## Searching among point defects in crystals that contain sulfur for a crystal with a set change in volume per atom

Using r2SCAN+D3(BJ) in VASP, I calculate the change in volume per atom of 13 point defects in crystals that contain sulfur one at a time until one reaches 1.47 % within 0.10 %. From earlier calculations I already have the distance to the site's neighbours for every candidate:

\begin{tabular}{lrrr}
\hline
candidate & crystal structure & defect & mean distance to neighbours (Å) \\
\hline
ZrHfSn2Se4S4 & C2/m & 25\% N & 2.1007 \\
HfSeS & P-6m2 & As-doped, cell of 24 atoms & 2.5796 \\
GaS & P6\_3/mmc & Cl-doped, cell of 32 atoms & 2.5787 \\
NbS2 & R3m & 8.33\% Sb & 2.5991 \\
VWSe2S2 & P3m1 & N-doped, cell of 24 atoms & 2.0033 \\
WMo3Se4S4 & R3m & Sb-doped, cell of 24 atoms & 2.7362 \\
Ga8Se5S3 & P3m1 & 4.17\% Si & 2.3676 \\
W4Se5S3 & P3m1 & Bi-doped, cell of 36 atoms & 2.8723 \\
Sn4SeS7 & P3m1 & As-doped, cell of 36 atoms & 2.6593 \\
ZrVSe2S2 & P-3m1 & 12.5\% As & 2.5022 \\
TaMo3S8 & P-6m2 & 4.17\% N & 2.0168 \\
NbMoSe2S2 & P3m1 & W-doped, cell of 24 atoms & 2.4776 \\
GeSeS & P-3m1 & Hf-doped, cell of 24 atoms & 2.5295 \\
\hline
\end{tabular}

In earlier results for point defects in crystals that contain sulfur, the change in volume per atom was mostly larger when the distance to the site's neighbours was larger. This guides the search.

My first run is for N-doped VWSe2S2, and the result is -1.13 %.

The result is below the target. Next is Ga8Se5S3 with 4.17% Si, with a larger distance to the site's neighbours of 2.3676 Å, which gives -0.88 %.

Too low, so I move to a larger distance to the site's neighbours and pick Sb-doped WMo3Se4S4 (2.7362 Å). The result is 0.25 %.

That is too low, so I take a crystal with a larger distance to the site's neighbours next: Bi-doped W4Se5S3, whose distance to the site's neighbours is 2.8723 Å. It gives 1.41 %.

This is the crystal I was looking for, so the search ends here.